Finding the biaxial strain in the (001) plane that gives AlIn3N4 (Pc) the band gap we want

Which biaxial strain in the (001) plane gives AlIn3N4 (Pc) a band gap of 0.57 eV, to within 0.01 eV? We find out by calculating with r2SCAN in GPAW. The runs are limited to -1, 0, +1 and +2 %, and nothing in between.

We begin with 0 %, which gives 0.80 eV. We're above the target, but with a single run we can't tell which direction helps. So we run at -1 % and get 0.85 eV. The last step takes us further off, so we switch sides and run +2 %. It gives 0.57 eV. We are within the tolerance now, so we can stop. In total it takes three runs.